Tuning the volume per atom of Si6GeSn (R3m) by pressure

For Si6GeSn (R3m), the pressure is varied until the volume per atom comes to 21.252 Å³ within 0.030 Å³. Method: LDA, program: CP2K. Only the settings 0, 1, 2 and 3 GPa are available for calculation.

A first run at 3 GPa gives 20.557 Å³. Because pressure lowers the volume per atom, and the value obtained so far is too low, the search was moved to 2 GPa. This run gave 20.774 Å³.

A straight line through the last two runs reaches the target at about -0.2 GPa. The nearest available setting, 0 GPa, gives 21.246 Å³. This falls within the tolerance, so no further settings were tried.

The runs are summarised in the following table, in order of execution.

```json
[
  {"pressure (GPa)": 3, "volume per atom (Å³)": 20.557},
  {"pressure (GPa)": 2, "volume per atom (Å³)": 20.774},
  {"pressure (GPa)": 0, "volume per atom (Å³)": 21.246}
]
```